### Matching a target change in volume per atom within indium-doped crystals

Using r2SCAN in VASP, we calculate the change in volume per atom of 14 indium-doped crystals one by one until one reaches 1.8 % within 0.2 %. The following table collects the distance to the site's neighbours of the candidates, taken from earlier calculations.

<table>
<tr><th>candidate</th><th>crystal structure</th><th>defect</th><th>mean distance to neighbours (Å)</th></tr>
<tr><td>TiMoCN</td><td>P3m1</td><td>In-doped, cell of 36 atoms</td><td>2.324</td></tr>
<tr><td>Ba3LiN</td><td>P6_3/mmc</td><td>In-doped, cell of 30 atoms</td><td>4.101</td></tr>
<tr><td>GeCS4</td><td>I-4</td><td>In-doped, cell of 30 atoms</td><td>2.483</td></tr>
<tr><td>WSnO4</td><td>P2_13</td><td>In-doped, cell of 24 atoms</td><td>2.211</td></tr>
<tr><td>Sb</td><td>R-3m</td><td>In-doped, cell of 32 atoms</td><td>2.940</td></tr>
<tr><td>Cd5Te3Se2</td><td>R3m</td><td>In-doped, cell of 30 atoms</td><td>2.881</td></tr>
<tr><td>TiIrO4</td><td>Cmmm</td><td>In-doped, cell of 24 atoms</td><td>2.119</td></tr>
<tr><td>RbCdF3</td><td>cubic perovskite</td><td>In-doped, cell of 35 atoms</td><td>2.130</td></tr>
<tr><td>Mg3ZnO4</td><td>P3m1</td><td>In-doped, cell of 32 atoms</td><td>2.118</td></tr>
<tr><td>SiGe</td><td>Pmma</td><td>In-doped, cell of 32 atoms</td><td>2.553</td></tr>
<tr><td>ZnHgSn2Sb4</td><td>I-4</td><td>In-doped, cell of 32 atoms</td><td>2.829</td></tr>
<tr><td>GaAlAs2</td><td>Cm</td><td>In-doped, cell of 32 atoms</td><td>2.606</td></tr>
<tr><td>BAs</td><td>zinc blende</td><td>In-doped, cell of 54 atoms</td><td>2.401</td></tr>
<tr><td>Al2AsP</td><td>R3m</td><td>In-doped, cell of 28 atoms</td><td>2.566</td></tr>
</table>

Among indium-doped crystals, a larger distance to the site's neighbours mostly goes with a smaller change in volume per atom, according to earlier results. The search uses this to pick the next candidate.

We begin with In-doped TiMoCN, which gives 2.1 %.

Since the value lies above the target, we choose a larger distance to the site's neighbours and calculate In-doped BAs (2.401 Å), which gives 3.5 %.

In-doped BAs breaks the rule of thumb, since its result moves away from the target. Other factors besides the distance to the site's neighbours matter, so the search continues. Since the value lies above the target, we choose a larger distance to the site's neighbours and calculate In-doped Cd5Te3Se2 (2.881 Å), which gives 1.1 %.

From a linear estimate, the target lies at a distance to the site's neighbours of about 2.741 Å. Among the candidates left, In-doped ZnHgSn2Sb4 is closest with 2.829 Å, giving −0.3 %.

With In-doped ZnHgSn2Sb4, the value moves away from the target despite the rule of thumb. The distance to the site's neighbours is thus not the only factor, and we go on. Since the value lies below the target, we choose a smaller distance to the site's neighbours and calculate In-doped GeCS4 (2.483 Å), which gives 1.8 %.

It is the crystal the search is after, so no further candidate is checked.